# AlRu (CsCl type): setting the mean nearest-neighbour distance by adjusting the biaxial strain in the (001) plane

The question was at which biaxial strain in the (001) plane the mean nearest-neighbour distance of AlRu (CsCl type) reaches 2.580 Å, to within 0.002 Å. I've tried to answer it with PBE calculations in CP2K 2026.2. Bear in mind that the only settings available for runs are -2.4, -1.2, 0, +1.2 and +2.4 %.

At 0 %, the starting point, the result was 2.601 Å.

Because stretching a crystal usually moves its atoms apart, a value that is too high tells you which side of the range to search. I therefore went to -2.4 % and got 2.580 Å.

That falls within the tolerance, so no further runs were needed.